Using GLLB-SC in GPAW, I vary the pressure until the minimum direct gap of AlInO3 (R3c) is 4.674 eV to within 0.010 eV. The crystal structures had been relaxed with PBE before these calculations. Runs are possible at 0, 5, 10 and 15 GPa and at no other setting.

Starting at 0 GPa, I get 4.383 eV. My starting point was already at the end of the range, and the result there was too low. That leaves only one direction to go, so the next run was 5 GPa, which gave 4.502 eV. The linear estimate from the last two runs is about 12.2 GPa. I used 10 GPa, the closest setting, and got 4.599 eV. Drawing a straight line through the last two points puts the target near 13.9 GPa. At 15 GPa, the nearest available, the result is 4.677 eV. Close enough to 4.674 eV. Search done.